This section looks for a density of 5.383 g/cm³, to within 0.100 g/cm³, among 12 crystals of space group R32 that contain oxygen. The density of each candidate is computed separately with MACE-MPA-0 in MACE 0.3.16. The table below gives the known mean atomic mass of every candidate.

```
candidate  mean atomic mass (u)
MgSiO3                     20.1
LaYSc2O6                   41.4
SrSc2ZrO6                  36.5
BaHfAl2O6                  46.6
ZnSiO3                     28.3
AlInO3                     38.0
LiCuRu2O6                  36.9
AlBiO3                     56.8
SrHf3O6                    71.9
LaAl2RuO6                  39.0
ZnSnO3                     46.4
Sc2AlBiO6                  42.2
```

The choice is guided by earlier results for crystals of space group R32 that contain oxygen, in which a higher mean atomic mass mostly coincides with a higher density. The first candidate is MgSiO3, with a density of 3.734 g/cm³. The result falls short of the target. The next candidate therefore has a higher mean atomic mass: SrSc2ZrO6 (36.5 u), which gives 4.670 g/cm³. A straight line through the last two results puts the target at a mean atomic mass of about 49.0 u. Of the remaining candidates, BaHfAl2O6 comes nearest (46.6 u) and gives 6.875 g/cm³. From a straight line through the two latest results, the target corresponds to a mean atomic mass of roughly 39.8 u. Among the remaining crystals, LaAl2RuO6 (39.0 u) is closest. Its result is 6.155 g/cm³. The value is too high, so we turn to LiCuRu2O6, whose mean atomic mass is lower at 36.9 u. Its result is 5.992 g/cm³. The search produced no match. Its rule and the results obtained narrow the required mean atomic mass to between 36.5 u and 36.9 u, and no candidate still untested lies in that range. Of the crystals computed, LiCuRu2O6 gave the closest value, 5.992 g/cm³.